Target: a strain normal to the plane of −0.89 % for CsCdIF2 (Pmmm), within 0.09 %. Setting varied: biaxial strain in the (001) plane. Each run is calculated with PET-OMat-S in UPET. Only the settings -1, -0.5, +0.5 and +1 % are supported for runs.

The search starts at −1 %, where the result is 0.85 %. The current value is too high. Since a crystal that is stretched in a plane usually gets thinner across it, the next run uses −0.5 %, which gives 0.42 %. From the last two runs, a linear estimate places the target at about +1.02 %. At +1 %, the nearest setting available, the result is −0.89 %. This value is close enough to the target, and the search stops here.

The following table records every run in the sequence in which it was carried out.

```
strain (%)  normal strain (%)
−1                       0.85
−0.5                     0.42
1                       −0.89
```